The task is to determine at which biaxial strain in the (010) plane the in-plane stress of FeCo2NiB4 (Pm) comes to 4.5 GPa within 1.0 GPa. Each run is an LDA calculation in VASP 6.6.1. The setting cannot be varied freely here, because results can be obtained at -2, -1, +1 and +2 % and at no other values.

At −1 %, the starting point, the result is −5.4 GPa. So far the value is too low. Since more stretching needs more tensile stress, the next setting should lie on the side that corrects this, and we therefore try +2 %, which gives 8.7 GPa.

The straight line through the two latest runs meets the target at about +1.1 %. Taking the nearest available setting, +1 %, we find 4.7 GPa. This falls within the tolerance, and with it the search ends after three runs in all.